Finding a target defect formation energy in point defects in crystals that contain fluorine

Goal: among 8 point defects in crystals that contain fluorine, find one whose defect formation energy is 3.0 eV within 0.4 eV. Calculations use LDA in VASP, one crystal at a time. For each candidate, the maximum shift of a host atom is known from earlier calculations:

```
candidate,crystal structure,defect,max. shift of a host atom (Å)
SnF2,P2_12_12_1,"Cu interstitial, cell of 25 atoms",2.27
MgZnF4,Cmmm,"Mg vacancy, cell of 23 atoms",0.16
NiPtF6,R-3,"Pt vacancy, cell of 31 atoms",0.21
Li3FeF6,P-31m,"Li vacancy (site 1 of 2), cell of 29 atoms",0.16
SrF2,fluorite,"F vacancy, cell of 23 atoms",0.02
Na2FeCoF6,C2/m,"F vacancy (next to 1 Co, 1 Fe and 2 Na), cell of 29 atoms",0.14
CaClF,P4/nmm,"Cl interstitial, +0.75% biaxial strain in the (001) plane, cell of 25 atoms",2.46
Sr2CaF6,P-3m1,"Sr vacancy, cell of 35 atoms",0.17
```

We use a trend from earlier results for point defects in crystals that contain fluorine: where the maximum shift of a host atom is larger, the defect formation energy is mostly lower. The search begins with the Sr vacancy in Sr2CaF6. The result is 14.7 eV. This is too high, so we pick a crystal with a larger maximum shift of a host atom: the Cl interstitial in CaClF, at 2.46 Å. It gives 3.0 eV. That matches 3.0 eV. The search ends after two runs.